At which pressure does the mean nearest-neighbour distance of Sn (I4_1/amd) come to 2.9696 Å, within 0.0020 Å? Calculations with PBEsol in VASP 6.6.1 are used to answer this. Calculations are available only at the following settings: 0, 1, 2 and 3 GPa.

At 0 GPa, the first run yields 3.0155 Å. The next run uses 1 GPa and gives 2.9988 Å. This choice follows from the value so far being too high, since pressure usually brings the atoms closer together. A linear estimate based on the last two runs gives about 2.7 GPa. Taking the nearest available setting, 3 GPa, the result is 2.9694 Å. This value is acceptable, being within the tolerance, and the search concludes with three runs in all.

The complete record of these runs follows, arranged in the order in which they were performed.

```
pressure (GPa)  mean nearest-neighbour distance (Å)
0                                            3.0155
1                                            2.9988
3                                            2.9694
```